Biaxial strain in the (110) plane as a control on the in-plane stress of GaAs (zinc blende)

The aim here is to find the biaxial strain in the (110) plane at which GaAs (zinc blende) attains an in-plane stress of 0.95 GPa, to within 0.20 GPa. The in-plane stress is computed with MACE-MPA-0 in MACE 0.3.16. No settings other than -1.5, -0.75, +0.75 and +1.5 % were considered in the runs.

A first calculation at −1.5 % gives a value of −2.07 GPa.

The current value is too low, and the physics offers a clear guide here: more stretching needs more tensile stress. Following this, the search turns to −0.75 %, where the value is −1.01 GPa.

A linear estimate from the last two results places the target near +0.64 %. We therefore run at +0.75 %, the closest available setting, and obtain 0.95 GPa.

This meets the target of 0.95 GPa within the tolerance, which concludes the search after three runs.